The question is at which pressure the mean nearest-neighbour distance of In3Sb2P (I4/mmm) reaches 2.8052 Å, within 0.0020 Å. Calculations with r2SCAN in VASP answer it. The permitted settings are 0, 1, 2 and 3 GPa. Runs at other settings are not possible.

The search starts at 1 GPa. The value there is 2.8184 Å. It is known that pressure usually brings the atoms closer together. The value reached so far is too high. The next run therefore uses 2 GPa. Its result is 2.8064 Å. The tolerance is met. The search is complete after two runs.